Among 11 crystals that contain tin, which one has a formation energy of −1.73 eV/atom to within 0.08 eV/atom? We calculate the formation energy with HSE06 in VASP 6.6.1, taking one candidate at a time.

The known values of the mean atomic mass for all candidates are collected in the table below.

| candidate | structure | mean atomic mass (u) |
|---|---|---|
| Li8SiSnO8 | Amm2 | 18 |
| Cu2HgSnSe4 | I-42m | 95 |
| SnPb5Se6 | C2/m | 136 |
| Li8ZrSnO8 | Amm2 | 22 |
| Sn2Te5 | C2/m | 125 |
| Ca2SnO4 | I4/mmm | 38 |
| MgSnPbSe3 | P3m1 | 98 |
| SiSn3O8 | P3 | 43 |
| TiSnO4 | I-4m2 | 38 |
| SnSiO4 | P4_122 | 35 |
| GeSnO4 | I-4 | 43 |

To guide the choice, we rely on earlier results for crystals that contain tin: in these, a higher mean atomic mass is mostly found together with a higher formation energy.

Our first calculation is for TiSnO4, and the result is −2.42 eV/atom. Since the value is too low, we choose Cu2HgSnSe4, which has a higher mean atomic mass of 95 u. The calculation yields −0.39 eV/atom. We are above the target, so a crystal with a lower mean atomic mass comes next. For SiSn3O8, with 43 u, the value is −1.74 eV/atom. Since the result falls within the tolerance, the search ends with this crystal.